This search looks for a surface energy of 1.04 J/m², within 0.09 J/m², among 13 films with (11-20) faces. Each candidate is calculated in turn with PET-OMat-S in UPET.

The table gives the mean nearest-neighbour distance of the candidates, taken from earlier calculations.

<table>
<tr><th>candidate</th><th>crystal structure</th><th>film</th><th>mean nearest-neighbour distance (Å)</th></tr>
<tr><td>HfNbCN(11-20)</td><td>R3m</td><td>8.0 Å</td><td>2.1410</td></tr>
<tr><td>Al3As2P(11-20)</td><td>P3m1</td><td>7.9 Å</td><td>2.4011</td></tr>
<tr><td>MgZn2N2(11-20)</td><td>P-3m1</td><td>6.6 Å</td><td>1.9103</td></tr>
<tr><td>WN2(11-20)</td><td>P6_3/mmc</td><td>5.8 Å</td><td>1.5795</td></tr>
<tr><td>FeCo2(11-20)</td><td>P-3m1</td><td>6.2 Å</td><td>2.4019</td></tr>
<tr><td>MnZnTe2(11-20)</td><td>R3m</td><td>4.3 Å</td><td>2.6240</td></tr>
<tr><td>AlIn4Sb5(11-20)</td><td>R3m</td><td>4.6 Å</td><td>2.7803</td></tr>
<tr><td>In2AsP(11-20)</td><td>R-3m</td><td>5.9 Å</td><td>2.7321</td></tr>
<tr><td>FePtSi4(11-20)</td><td>R-3m</td><td>7.6 Å</td><td>2.3095</td></tr>
<tr><td>NiPdTeSe(11-20)</td><td>P3m1</td><td>5.9 Å</td><td>2.4511</td></tr>
<tr><td>CoNiSi3Ge(11-20)</td><td>R3m</td><td>3.9 Å</td><td>2.3096</td></tr>
<tr><td>Y2MgC2(11-20)</td><td>P-6m2</td><td>5.6 Å</td><td>2.2429</td></tr>
<tr><td>Zn3SeS2(11-20)</td><td>P3m1</td><td>7.7 Å</td><td>2.3235</td></tr>
</table>

Earlier results for films with (11-20) faces show that a larger mean nearest-neighbour distance mostly goes with a lower surface energy. This trend guides the choice of candidates. We compute Zn3SeS2(11-20) first and obtain 0.35 J/m². This falls short of the target. The next candidate has a smaller mean nearest-neighbour distance. We choose HfNbCN(11-20), with 2.1410 Å, which yields 2.67 J/m². A straight line through the last two results puts the target at a mean nearest-neighbour distance of about 2.2692 Å. Among the remaining candidates, Y2MgC2(11-20) comes nearest, at 2.2429 Å. It gives 0.99 J/m². With this result inside the tolerance, the search identifies this crystal and stops.